The question is at which pressure the mean nearest-neighbour distance of Ru2W3Mo (Amm2) reaches 2.673 Å, within 0.002 Å. Calculations with PBEsol in VASP 6.6.1 answer it. Runs are available only at 0, 4, 8 and 16 GPa.

The first run, at 0 GPa, gives 2.691 Å.

The last result was too high. The next setting was chosen on the side indicated by a known effect. That effect is that pressure usually brings the atoms closer together. With 8 GPa, the value is 2.672 Å.

The search finished after two runs. The last result is within the tolerance.